The question for Mg3ZnO4 (R-3m) is at which biaxial strain in the (10-10) plane its band gap reaches 3.383 eV, within 0.010 eV. We are answering it with PBEsol calculations in Quantum ESPRESSO. For now, the set of settings we can run is limited to -2.25, -1.5, -0.75 and 0 %.

We started at 0 % and got 3.289 eV. A value that is too low from the very end of the range narrows things down to one side. Our next run therefore used -0.75 %, and it returned 3.357 eV. We are heading the right way and need to go further, so the next run is at -1.5 %. It comes out at 3.414 eV. The search ends without a match. The target of 3.383 eV falls between the results for -1.5 % and -0.75 %, two neighbouring settings, yet both miss the tolerance. -0.75 % comes closest at 3.357 eV, and interpolating linearly puts the target at roughly -1.09 %.